# Selection from crystals that contain zirconium by band gap

Among 11 crystals that contain zirconium, a band gap of 0.694 eV (tolerance 0.030 eV) is sought. Each candidate is calculated in turn with PBEsol using CP2K 2026.2. Before these calculations, all structures were relaxed with PBE+D3(BJ). The table below lists the mean atomic mass already known for each candidate.

| candidate | mean atomic mass (u) |
|---|---|
| Zr2Hf2SnS10 (P-3m1) | 65 |
| ZrHfS4 (P-3m1) | 66 |
| ZrTeSe (R3m) | 99 |
| ZrPtS4 (P2/m) | 69 |
| ZrHfS4 (C2/m) | 66 |
| ZrNbSn4Se6S6 (P3m1) | 74 |
| ZrW3Se8 (Pmm2) | 106 |
| ZrSeS (P3m1) | 67 |
| ZrHfCl8 (P2) | 55 |
| ZrHf2Te2Se4 (C2/m) | 113 |
| ZrHfTe2S2 (Pm) | 98 |

Among crystals that contain zirconium, a higher mean atomic mass mostly goes with a smaller band gap, according to earlier results. The search uses this. The first candidate is ZrHfS4 (P-3m1), with a calculated band gap of 0.642 eV. To bring the value up, Zr2Hf2SnS10 is taken next, with a lower mean atomic mass of 65 u. It gives 0.711 eV. This crystal meets the criterion, so no further candidates are checked.